# Tuning the ionisation energy of ZrHf2Se6 (single layer) by share of Se replaced by S

Using PBE in GPAW with local orbitals, we search for the share of Se replaced by S that gives ZrHf2Se6 (single layer) an ionisation energy of 5.983 eV, within 0.050 eV. We took the crystal structures as relaxed beforehand with PBEsol. Only the settings 0, 33.3, 66.7, 83.3 and 100 % were available for the calculations.

The search begins at 33.3 %, with a result of 5.557 eV. The value is below the target. With only one run we cannot tell which direction helps, so we try 66.7 % as well, which gives 5.827 eV. A linear estimate from the last two runs puts the target near 86 %, so we run at 83.3 %, the closest setting available, and get 6.005 eV. Since the result now agrees with the target within the tolerance, no further runs are needed.